# Exercise: screening crystals that contain zirconium for a chosen effective electron mass

Among 8 crystals that contain zirconium, which one has an effective electron mass of 1.01 mₑ, within 0.01 mₑ? I find out with r2SCAN calculations in VASP 6.6.1, one crystal at a time. Before these calculations, I relaxed the crystal structures with a different method, r2SCAN+D3(BJ). Here is the minimum direct gap of each candidate, as known from previous calculations.

| candidate | minimum direct gap (eV) |
|---|---|
| ZrPtS4 (P2/m) | 1.1 |
| ZrSn2SeS5 (P3m1) | 1.5 |
| ZrTiSe2S2 (P3m1) | 0.4 |
| ZrNCl (R-3m) | 2.5 |
| ZrMo2O8 (C2/m) | 3.5 |
| ZrSeS (P3m1) | 1.6 |
| ZrS2 (CdI2 type) | 1.8 |
| Zr2HfS6 (P-3m1) | 1.8 |

Earlier results for crystals that contain zirconium show that those with a larger minimum direct gap mostly have a larger effective electron mass. I use this to choose the next candidate.

I begin the search with Zr2HfS6 and obtain 0.68 mₑ. This is too low, so I take a crystal with a larger minimum direct gap next: ZrMo2O8, whose minimum direct gap is 3.5 eV. It gives 1.01 mₑ. So this crystal is the one I wanted, and I stop here.